Adjusting the biaxial strain in the (001) plane to reach a target mean nearest-neighbour distance in W2Mo2Se7S (Pm)

I looked for the biaxial strain in the (001) plane at which W2Mo2Se7S (Pm) has a mean nearest-neighbour distance of 2.5183 Å, allowing 0.0020 Å either way, using PBE+D3(BJ) in GPAW 26.7.0. The calculations can only be carried out at 0, +1.5, +3 and +4.5 %, so the answer is limited to these settings.

The calculation at 0 %, the first of the series, gave 2.4972 Å. It is known that stretching a crystal usually moves its atoms apart. As the value was too low, the next run used +1.5 %, and the result was 2.5068 Å. A linear estimate from the last two runs places the target at about +3.3 %. I ran the nearest available setting, +3 %, and obtained 2.5172 Å. With this result the target is met within the tolerance, after three runs.